**Solution sheet: share of Cu replaced by Ag and the lattice parameter a of CdCu2SnSe4 (I-42m)**

Goal: the share of Cu replaced by Ag where CdCu2SnSe4 (I-42m)'s lattice parameter a comes to 8.62 Å, within 0.01 Å. Calculations are done with PET-OMat-S in UPET 0.3.1. The choice of setting is limited to 0, 25, 50, 75 and 100 %.

The first run is at 0 %. It gives 8.35 Å. The first run sat at an end of the range. Its value was too low. So only the settings on one side are left. We try 50 % next and get 8.54 Å. From the last two runs, a straight line puts the target at about 71 %. The nearest setting is 75 %. There we get 8.58 Å. A straight line through the last two runs reaches the target at about 100 %. The nearest available setting is 100 %. It gives 8.62 Å. That is close enough. The search took four runs.